For SrCN2 (R-3m), which biaxial strain in the (0001) plane gives a density of 3.11 g/cm³, within 0.01 g/cm³? I find out by running PET-OMAD-S calculations in UPET. Keep in mind that the calculations cover just -1.6, -0.8, 0, +0.8 and +1.6 %. Values in between were not computed.

Starting at 0 %, I obtain 3.15 g/cm³. The value so far is too high. Since stretching a crystal usually lowers its density, I know which side to search on, and I try +0.8 % next. It gives 3.11 g/cm³. The target is met at +0.8 % with 3.11 g/cm³, and I stop after two runs.